### Search for the strain along [110] under uniaxial stress that yields a target transverse strain in GaAs (zinc blende)

This search addresses the strain along [110] under uniaxial stress at which GaAs (zinc blende) attains a transverse strain of -0.26 % (tolerance 0.06 %), using Quantum ESPRESSO at the PBEsol level. Calculations were restricted to -2.4, -1.2, +1.2 and +2.4 %.

An initial run at -2.4 % yields 0.52 %. Because a crystal that is stretched in one direction usually shrinks across it and the current value was too high, +1.2 % was chosen for the next run, giving -0.30 %. With this value, the target of -0.26 % is reached within the tolerance after two runs, and the search was stopped.